**Minimum direct gap of Mg3ZnO4 (P4/mmm) as a function of strain along [001] under uniaxial stress**

At which strain along [001] under uniaxial stress does the minimum direct gap of Mg3ZnO4 (P4/mmm) come to 3.62 eV, within 0.01 eV? I used PBEsol calculations in GPAW to find out. The answer has to come from runs at -4.5, -3, -1.5 and 0 %, as I cannot run at any other setting.

I started at 0 %, which gives 3.52 eV. The first run was at an extreme setting and gave a value that was too low. Only settings on one side of it remain, so I continued with -3 %, which gives 3.70 eV. The linear estimate from the last two runs is about -1.7 %. I used -1.5 %, the nearest setting available, and it gives 3.62 eV. I accepted this value, since it lies within the tolerance, and made no further runs.

All runs are collected in the following table in the order in which they were carried out.

```
strain (%),minimum direct gap (eV)
0,3.52
-3,3.70
-1.5,3.62
```